Here the task is to find, among 11 crystals that contain aluminium, a crystal with a maximum zone-centre phonon frequency without LO shift of 762 cm⁻¹, within 20 cm⁻¹. The maximum zone-centre phonon frequency without LO shift is calculated in SIESTA with AM05, candidate by candidate. The mean nearest-neighbour distance of every candidate is known from previous calculations and is collected in the following table.

```
candidate	structure	mean nearest-neighbour distance (Å)
Al2NiAg	Heusler	2.615
AlGa4	P4/nbm	2.644
AlIn2SbAs2	Imm2	2.617
ZnAl3	Cu3Au type	2.791
Ba2NbAlO6	Fm-3m	2.144
AlRu2W	Heusler	2.631
CaAl2	I4/mmm	2.909
Ba2TaAlO6	Fm-3m	2.150
ZnAl4Cu	I422	2.551
AlAs	wurtzite	2.472
AlGaCo2	P4/mmm	2.457
```

The choice of candidates rests on earlier results for crystals that contain aluminium: in these, a larger mean nearest-neighbour distance usually comes with a lower maximum zone-centre phonon frequency without LO shift. AlGaCo2 is taken first, with a result of 376 cm⁻¹. To raise the value, a crystal with a smaller mean nearest-neighbour distance is needed. Ba2NbAlO6, with 2.144 Å, gives 758 cm⁻¹. With this result the search is complete after two runs, and this crystal is the one sought.